Problem: at which pressure does the bulk modulus of HfB2 (P6/mmm) reach 266.9 GPa, within 2.0 GPa? We answer this with calculations using PBEsol in VASP 6.6.1. Only the settings 0, 2.5, 5 and 10 GPa are available for the calculations.

A first calculation at 5 GPa yields 285.4 GPa.

This is too high. One run alone does not tell us which way to go, so we try 2.5 GPa. It gives 275.7 GPa.

We draw a straight line through the last two results. It meets the target near 0.2 GPa. We run at 0 GPa, the closest setting, and get 265.9 GPa.

The result agrees with the target 266.9 GPa within the tolerance. We stop after three runs.